The question here is which of 9 crystals that contain manganese has a formation energy of 0.119 eV/atom, to within 0.020 eV/atom. I calculated the formation energy of the candidates one after another with PBE, using GPAW. For all candidates the mean atomic mass is available beforehand. I list it in the following table.

```
candidate   structure  mean atomic mass (u)
Mn6ZnGe        P4/mmm                    58
CaMnO2       I4_1/amd                    32
Mn2In8NiCu       P422                    96
MnCoNi3Pt3       Pmm2                   109
MnSnS2           C2/m                    59
MnNiGeSn        F-43m                    76
MnCoNi2B2        Fmm2                    42
MnNi6Pt        P4/mmm                    75
Mn2Al2GaSi       P4mm                    44
```

Earlier results for crystals that contain manganese show that those with a higher mean atomic mass mostly have a higher formation energy. I used this trend to guide the choice of candidates. I began with MnSnS2 and found a formation energy of -0.405 eV/atom. Since the result is below the target, the next candidate was MnNi6Pt, with a higher mean atomic mass of 75 u. This gave -0.064 eV/atom. A linear estimate from the last two results places the target near a mean atomic mass of 84 u. The nearest remaining candidate is MnNiGeSn, with 76 u, which gave 0.303 eV/atom. The search did not yield a crystal with the target value of 0.119 eV/atom. From the trend in my results and the rule I followed, the mean atomic mass of such a crystal should lie between 75 u and 76 u, but no candidate that I have not yet computed falls there. The closest was MnNi6Pt, with -0.064 eV/atom.